Which of the films with (11-20) faces that contain silver meets a target density of states near the Fermi level

Here we search 8 films with (11-20) faces that contain silver for a density of states near the Fermi level of 0.92 states/eV per atom, to within 0.01 states/eV per atom. Each candidate is calculated in turn with PBE, using Quantum ESPRESSO. Here is the mean nearest-neighbour distance for each candidate, taken from earlier calculations.

```json
[
  {"candidate": "Cu5Ag2Pt7(11-20)", "crystal structure": "–", "film": "10 Å, Ag at the surface", "mean nearest-neighbour distance (Å)": 2.6597},
  {"candidate": "AgAu(11-20)", "crystal structure": "WC type", "film": "5.8 Å", "mean nearest-neighbour distance (Å)": 2.7790},
  {"candidate": "AgAu2Pd(11-20)", "crystal structure": "P-6m2", "film": "5.8 Å", "mean nearest-neighbour distance (Å)": 2.7522},
  {"candidate": "AlAg(11-20)", "crystal structure": "R-3m", "film": "4.4 Å", "mean nearest-neighbour distance (Å)": 2.8018},
  {"candidate": "Ag2F(11-20)", "crystal structure": "CdI2 type", "film": "7.6 Å", "mean nearest-neighbour distance (Å)": 2.4567},
  {"candidate": "In3NiAg(11-20)", "crystal structure": "P3m1", "film": "9.3 Å", "mean nearest-neighbour distance (Å)": 2.7018},
  {"candidate": "InAgAu3(11-20)", "crystal structure": "P3m1", "film": "6.9 Å", "mean nearest-neighbour distance (Å)": 2.7783},
  {"candidate": "LaCuAg(11-20)", "crystal structure": "P-6m2", "film": "11.5 Å", "mean nearest-neighbour distance (Å)": 2.8077}
]
```

The choice is guided by a trend seen earlier for films with (11-20) faces that contain silver: those with a larger mean nearest-neighbour distance tend to have a higher density of states near the Fermi level.

Candidate one is Cu5Ag2Pt7(11-20), and it gives 0.62 states/eV per atom. Too low, so the next pick has a larger mean nearest-neighbour distance. That is AlAg(11-20), at 2.8018 Å, and it comes out at 0.71 states/eV per atom. That is too low, so a crystal with a larger mean nearest-neighbour distance is next: LaCuAg(11-20), whose mean nearest-neighbour distance is 2.8077 Å. It gives 0.92 states/eV per atom. This crystal meets the target, so the search is done.